# Tuning the density of Au (fcc) through the pressure

The task is to find the pressure at which Au (fcc) has a density of 18.26 g/cm³, to within 0.08 g/cm³, using calculations with PBE in Quantum ESPRESSO. You are limited to the settings 0, 4, 8 and 16 GPa, and no runs can be made at values in between.

Our first run is at 4 GPa, and it comes out at 18.75 g/cm³.
Since the value is too high and pressure raises the density, there is no need to test settings on the other side. The next run, at 0 GPa, produces 18.26 g/cm³.
The value 18.26 g/cm³ at 0 GPa meets the target, so we stop here, having made two runs.